## Controlling the volume per atom of ZnCoPb2S4 (P4/mmm) by pressure

At what pressure does the volume per atom of ZnCoPb2S4 (P4/mmm) reach 24.41 Å³ within 0.08 Å³? Runs with PET-OMat-S in UPET settle this. Calculations are available only at 0, 1, 2 and 3 GPa, so the answer must be chosen from these settings.

In the first run, at 3 GPa, the value obtained is 23.89 Å³. Because pressure lowers the volume per atom, a value that is too low calls for a move to 2 GPa. That setting gives 24.40 Å³. With this result inside the tolerance, the search stops.